# Finding the strain along [010] under uniaxial stress that gives a target maximum zone-centre phonon frequency without LO shift for GeSnO4 (Cmmm)

The aim is the strain along [010] under uniaxial stress at which GeSnO4 (Cmmm) has a maximum zone-centre phonon frequency without LO shift of 721.95 cm⁻¹ (tolerance 2.00 cm⁻¹). Runs were done with PBE in CP2K. There are no runs outside -1.5, -0.75, 0, +0.75 and +1.5 %, so intermediate settings cannot be checked.

Starting at −0.75 % gives 730.66 cm⁻¹.

The value is above target. To find the direction, a second run at 0 % gives 721.30 cm⁻¹. That is within the tolerance of the target, so the search stops here after two runs.